## Finding the thickness of a film with (10-10) faces at which Li3P (P6_3/mmc) reaches a chosen electron affinity

Using CP2K 2026.2 with PBE, several runs were made to find the thickness of a film with (10-10) faces at which Li3P (P6_3/mmc) has an electron affinity of 3.634 eV, allowing a difference of 0.030 eV. For the relaxation of the crystal structures, PBEsol was used, a different method from the one behind these values. Calculations can only be carried out at the following settings: 3.6, 7.3, 10.9 and 14.6 Å.

A first run is made at 10.9 Å, and it gives 3.566 eV. So far the value is too low, and one run cannot tell which way to go. The second run, at 7.3 Å, gives 3.403 eV. This moved away from the target, so the next run goes in the other direction, to 14.6 Å. This gives 3.646 eV. This meets the target of 3.634 eV within the tolerance, and the search ends.